Finding the biaxial strain in the (100) plane that gives HfTi3N4 (C2/m) a chosen density

The aim is to find the biaxial strain in the (100) plane that gives HfTi3N4 (C2/m) a density of 8.020 g/cm³, to within 0.020 g/cm³. Runs with PBE in CP2K 2026.2 settle the question. Runs are available only at the following settings: -3, -2, -1 and 0 %.

A first run at 0 % yields 7.712 g/cm³.

So far the result is too low. It is known that stretching a crystal usually lowers its density, which points the search toward -2 %. That run gives 7.915 g/cm³.

The last two runs, joined by a straight line, give an estimate of about -3.0 %. The next run therefore goes to -3 %, the nearest available setting, giving 8.021 g/cm³.

That falls within the tolerance, which completes the search in three runs.